Among 10 crystals that contain carbon, I looked for one with a Debye temperature of 434 K (within 40 K), calculating the candidates one after another with PET-OMAD-S in UPET 0.3.1. The mean atomic mass, known beforehand for all candidates, is given in the table below.

\begin{tabular}{lr}
\hline
candidate & mean atomic mass (u) \\
\hline
Nb2Ge2SnC (I-4m2) & 77.0 \\
ScRh6Te2C2 (Pm) & 85.6 \\
Si8SnC3 (Cm) & 31.6 \\
HfTiCN (Cm) & 63.1 \\
TiMoCN (P4/mmm) & 42.5 \\
SiC (wurtzite) & 20.0 \\
Hf2AlC (R-3m) & 99.0 \\
SiC3 (P-4m2) & 16.0 \\
TiNb2CN2 (Pm) & 45.6 \\
Ti2VC3 (I4/mmm) & 30.5 \\
\hline
\end{tabular}

Since earlier results for crystals that contain carbon show that a higher mean atomic mass mostly comes with a lower Debye temperature, that relation is used to decide which candidate to try.

The search begins with Nb2Ge2SnC, for which the Debye temperature is 219 K.

That is too low, so the next candidate should have a mean atomic mass that is lower: TiNb2CN2, with 45.6 u. It gives 648 K.

From a straight line through the last two points, the target should lie at a mean atomic mass of around 61.3 u. HfTiCN, at 63.1 u, is the closest of those left and gives 624 K.

Unfortunately this one ends without a hit. Every result so far, read together with the rule that steered the search, points to a mean atomic mass between 63.1 u and 77.0 u, and none of the candidates we haven't tried yet lies in that range. For the record, HfTiCN came closest to 434 K with 624 K.